# Choice of strain along [1-100] under uniaxial stress for a set volume per atom of NiCO3 (R-3c)

Which strain along [1-100] under uniaxial stress gives NiCO3 (R-3c) a volume per atom of 8.878 Å³? The tolerance is 0.005 Å³. Runs with r2SCAN in VASP settle this. Only the settings -1, 0, +1 and +2 % are available for runs.

The first run, at 0 %, gives 8.915 Å³. It is known that stretching a crystal usually gives it more volume. The value reached so far is too high. The next run therefore uses -1 %. Its result is 8.881 Å³. This is close enough to the target. No further runs are needed.